We search 16 crystals of space group P-6m2 for a crystal with an effective electron mass of 0.12 mₑ, accepting deviations up to 0.03 mₑ. Each candidate is calculated separately with PBEsol in the unnamed plane-wave code.

For each candidate, the band gap is already known from previous calculations, as the table shows.

```json
[
  {"candidate": "Mg4As2Te", "band gap (eV)": 0.75},
  {"candidate": "KSrCO3F", "band gap (eV)": 4.18},
  {"candidate": "HfSiO4", "band gap (eV)": 4.87},
  {"candidate": "La2ScAlO6", "band gap (eV)": 3.23},
  {"candidate": "InAlN2", "band gap (eV)": 0.69},
  {"candidate": "YSc2AlO6", "band gap (eV)": 3.46},
  {"candidate": "LaLuO3", "band gap (eV)": 1.77},
  {"candidate": "CaLa3As3S", "band gap (eV)": 0.54},
  {"candidate": "AlGaIn2O6", "band gap (eV)": 1.80},
  {"candidate": "ScAlGa2O6", "band gap (eV)": 2.57},
  {"candidate": "La2HSeSF", "band gap (eV)": 1.70},
  {"candidate": "LuGaIn2O6", "band gap (eV)": 1.48},
  {"candidate": "Lu2Cl3F3", "band gap (eV)": 4.34},
  {"candidate": "LaScIn2O6", "band gap (eV)": 1.08},
  {"candidate": "Al2GaInO6", "band gap (eV)": 1.98},
  {"candidate": "NaBiS2", "band gap (eV)": 1.45}
]
```

In earlier results for crystals of space group P-6m2, those with a larger band gap have mostly shown a larger effective electron mass too, and the selection of candidates relies on this.

The search starts with YSc2AlO6, whose effective electron mass is calculated to be 0.62 mₑ. The result is above the target, so we continue with LaScIn2O6, a candidate with a smaller band gap (1.08 eV), and obtain 0.26 mₑ. To bring the value down toward the target, a crystal with a smaller band gap is chosen next: InAlN2, at 0.69 eV, which gives 0.14 mₑ. Since the value falls inside the tolerance, the search ends here with this crystal as the one sought.